**The volume per atom of crystals that contain fluorine: a search for a target value**

Here we search among crystals. There are 11 crystals that contain fluorine to choose from. We want a volume per atom of 15.3 Å³ (within 0.3 Å³). Each calculation uses CP2K 2026.2 with PBE and covers one candidate. The mean atomic mass needs no new calculation. Here are the known values for all candidates.

```
candidate         structure  mean atomic mass (u)
SrAgSeF              P4/nmm                 73.36
CsNaPb2F6                R3                 68.43
KSnF3      cubic perovskite                 42.96
SrCaF4               P4/mmm                 33.95
NaLiCr2F8              Immm                 23.83
LuScF6                 P2/m                 41.74
BaGaCuF6               P312                 42.73
BaBIF4                F-43m                 50.15
Cs2ScInF6             Fm-3m                 53.96
Cs2CdF4              I4/mmm                 64.89
Cd2SnF6                Cmmm                 50.84
```

We can use a trend seen in crystals that contain fluorine. Those with a higher mean atomic mass mostly have a larger volume per atom.

The first candidate is BaGaCuF6. Its volume per atom comes out at 16.6 Å³.

Too high, so the next pick has a lower mean atomic mass. That is SrCaF4, at 33.95 u, and it comes out at 15.5 Å³.

This crystal meets the target, 15.3 Å³, and we stop after two runs.